Search over pressure for a given lattice parameter a in TiFe (CsCl type)

PW91 calculations in VASP 6.6.1 are used to find at which pressure the lattice parameter a of TiFe (CsCl type) equals 2.9315 Å, within 0.0020 Å. The accessible settings are limited to 0, 2, 4 and 8 GPa, and no intermediate values can be run.

At 0 GPa, the first run gives 2.9504 Å.

At this stage the value is too high. Given that pressure usually shortens the lattice parameters, 2 GPa is the setting to try next, and it gives 2.9404 Å.

Using a straight line through the last two runs, the estimate is about 3.8 GPa. The nearest setting, 4 GPa, yields 2.9308 Å.

That result lies within the tolerance, so the search stops here after three runs.